# Which strain along [110] under uniaxial stress gives Si4Ge5Sn (I-4m2) the volume per atom we want

So for Si4Ge5Sn (I-4m2), we're looking for the strain along [110] under uniaxial stress where the volume per atom comes out at 21.684 Å³, within 0.010 Å³. The runs are LDA, done in CP2K 2026.2. The choices are -1, -0.5, 0, +0.5 and +1 %. Those are the only settings we can run.

Let's begin at 0 %. We get 21.779 Å³. Right now we are too high. Here is the physics: stretching a crystal usually gives it more volume. That points to -1 %. The result is 21.682 Å³. That is inside the tolerance. We end the search after two runs. For exactly 21.684 Å³, interpolation between the runs gives about -0.979 %.